The aim is to find, among 16 crystals that contain sulfur, a crystal with a mean nearest-neighbour distance of 2.514 Å within 0.030 Å. Candidates are calculated one after another with PBEsol in Quantum ESPRESSO. The table below lists the mean atomic mass of each candidate, which is already known.

| candidate | structure | mean atomic mass (u) |
|---|---|---|
| NaNbS3 | R3c | 42 |
| MgZnSeS | P3m1 | 50 |
| Ag2GeS3 | Cmc2_1 | 64 |
| NaScS2 | R-3m | 33 |
| SnPb6S7 | R-3 | 113 |
| Cd3HgS4 | Pm-3m | 83 |
| Hf2SN2 | P-3m1 | 83 |
| ZrHf2NbS8 | P-4m2 | 66 |
| BeS | NiAs type | 21 |
| Li6HS2Br | C2 | 19 |
| MgSc4CdS8 | F-43m | 41 |
| Be2TeS | P-4m2 | 44 |
| Pb2TeS | Pmm2 | 144 |
| Zn4Se3S | P-4m2 | 66 |
| ZrSnS2 | R-3m | 69 |
| CaLaNi2S6 | Fm-3m | 49 |

Earlier results indicate that, for crystals that contain sulfur, the mean nearest-neighbour distance is mostly larger where the mean atomic mass is higher. The choice of candidates follows this pattern.

Calculating Li6HS2Br first gives a mean nearest-neighbour distance of 2.147 Å. This is too low, so a crystal with a higher mean atomic mass is tried next: ZrSnS2, whose mean atomic mass is 69 u. It gives 2.724 Å. A linear estimate based on the last two results points to a mean atomic mass of about 51 u, and MgZnSeS, the nearest remaining candidate at 50 u, yields 2.417 Å. Since the value is too low, we turn to Ag2GeS3, with a higher mean atomic mass of 64 u. The result is 2.304 Å. The result for Ag2GeS3 moved away from the target, against the rule of thumb, so the mean atomic mass does not account for everything. The search goes on. Since the value is too low, we turn to ZrHf2NbS8, with a higher mean atomic mass of 66 u. The result is 2.506 Å. This crystal is the one that was looked for, and the search ends here.